The question here is which of 15 crystals of space group Imm2 that contain tin has a density of 4.074 g/cm³, within 0.200 g/cm³. The density is calculated with PET-MAD-S 1.6 in UPET 0.3.1, one candidate at a time. The mean atomic mass of each candidate is already known and is listed below.

```
candidate    mean atomic mass (u)
Au2SnSe3                      125
Si2GeSn3                       81
Cd2SnTeSe2                    105
Si5Sn2C3                       41
Ge2SnC3                        50
SnPb4Te3SeS                   144
Si7GeSn2                       51
Hf2GeSnC2                      95
Si4SnC                         41
Li3SnC2                        27
GeSn3Pb2                      141
SiGe2Sn                        73
SrSn2PbSe6                    101
Cu2SnTe3                      105
Si3Ge2Sn                       58
```

For crystals of space group Imm2 that contain tin, earlier results suggest that the mean atomic mass and the density mostly rise together: a higher mean atomic mass tends to mean a higher density. I chose the candidates with this in mind.

The first candidate was Au2SnSe3, with a density of 7.697 g/cm³. That is too high, so the next candidate has a lower mean atomic mass: Si5Sn2C3, with 41 u. It gave 4.200 g/cm³. That matches the target of 4.074 g/cm³ within the tolerance, so this is the crystal I was looking for. It took two runs to find it.